Using PBEsol in VASP, I calculate the formation energy of one candidate at a time, looking among 15 crystals that contain tantalum for a value of -0.90 eV/atom within 0.10 eV/atom. The mean atomic mass is already known for each candidate, as listed below.

| candidate | mean atomic mass (u) |
|---|---|
| Ba2ScTaO6 (Fm-3m) | 59.7 |
| LiTa2AgO6 (R-3) | 57.3 |
| Ta2WC3 (P-3m1) | 97.0 |
| Ta3VWC5 (Imm2) | 83.8 |
| TaNb5N6 (Pmm2) | 60.8 |
| HfTaCrN3 (Imm2) | 75.6 |
| Li3TaO4 (I4/mmm) | 33.2 |
| Ta8Cr (I4/mmm) | 166.6 |
| Li3TaTe2Se2 (Cmm2) | 76.9 |
| YScTa2O8 (C2) | 52.0 |
| Li4TaAlO6 (Amm2) | 27.6 |
| TaNb3Ge4Bi2Sb2 (I4mm) | 117.6 |
| Ta4CN3 (Pm-3m) | 97.2 |
| TaNb3V2C3 (Cm) | 66.4 |
| TaNbCrN3 (Imm2) | 61.3 |

For crystals that contain tantalum, earlier results show mean atomic mass and formation energy mostly rising together: a higher mean atomic mass usually means a higher formation energy. I pick candidates accordingly. My first run is for Ba2ScTaO6. The formation energy is -3.30 eV/atom. The result is below the target. Next is TaNb3Ge4Bi2Sb2, whose mean atomic mass is higher at 117.6 u. It gives -0.26 eV/atom. Fitting a straight line to the last two results gives a mean atomic mass of about 105.4 u. The nearest candidate left is Ta4CN3, at 97.2 u, which gives -0.97 eV/atom. The result is close enough to -0.90 eV/atom. I take this crystal as the answer.